On the choice of pressure for a specified volume per atom in Zn2CdP2 (P-42m)

The target is a volume per atom of 16.78 Å³ for Zn2CdP2 (P-42m), with a tolerance of 0.10 Å³. The pressure is varied between runs, each calculated with PBEsol in Quantum ESPRESSO. At settings other than 0, 5, 10 and 15 GPa, no runs could be done.

The search begins at 0 GPa, where the result is 19.44 Å³. It is known that pressure lowers the volume per atom. With the current value too high, the search therefore moves to 10 GPa, where the result is 17.51 Å³.

By a linear estimate based on the last two runs, the target lies at about 13.8 GPa. The next run is therefore at 15 GPa, with the result 16.84 Å³. With this value the tolerance is met, and the search is complete.

Each of the runs discussed above appears in the table below, in order of execution.

```
pressure (GPa),volume per atom (Å³)
0,19.44
10,17.51
15,16.84
```